## Matching a required band gap across crystals that contain zinc

Among 13 crystals that contain zinc, the crystal with a band gap of 1.539 eV, within 0.100 eV, was searched for by calculating candidates individually with PBEsol+D3(BJ) in SIESTA. Earlier calculations provide the volume per atom of each candidate. These are collected in the following table.

| candidate | structure | volume per atom (Å³) |
|---|---|---|
| Cu2ZnSnSe4 | I-4 | 22.6 |
| Zn7Se3S4 | R3m | 19.9 |
| ZnGeAs2 | I-42d | 22.1 |
| Mg5Zn3O8 | I4/mmm | 9.3 |
| ZnSiN2 | R3m | 10.3 |
| Zn5Se2S3 | R3m | 19.8 |
| ZnHgF4 | Cmmm | 13.9 |
| Mg3ZnO4 | Cmmm | 9.3 |
| ZnSnO2 | P2_1/m | 14.4 |
| Mg3ZnO4 | P-43m | 11.9 |
| ZnSnN2 | R3m | 13.5 |
| CdZnS2 | R3m | 21.6 |
| Zn6P3BrCl2 | P31m | 21.6 |

For crystals that contain zinc, previous calculations indicate that those with a larger volume per atom mostly have a smaller band gap, and the next candidate was chosen on this basis.

We began with Mg3ZnO4 (P-43m), for which the band gap was calculated to be 2.679 eV. The result lies above the target. The next candidate, Zn5Se2S3, has a larger volume per atom (19.8 Å³) and gave 1.822 eV. A straight line through the last two results places the target at a volume per atom of about 22.4 Å³. Of the remaining candidates, Cu2ZnSnSe4 (22.6 Å³) comes closest, and it gave 0.000 eV. Linear estimation from the two most recent results points to a volume per atom of about 20.2 Å³. Among the remaining crystals, Zn7Se3S4, with 19.9 Å³, is closest and gave 1.682 eV. Since the value was too high, CdZnS2 was calculated next, its volume per atom of 21.6 Å³ being larger. The result was 1.524 eV. As the value lies within the tolerance, this is the crystal sought, found after five runs.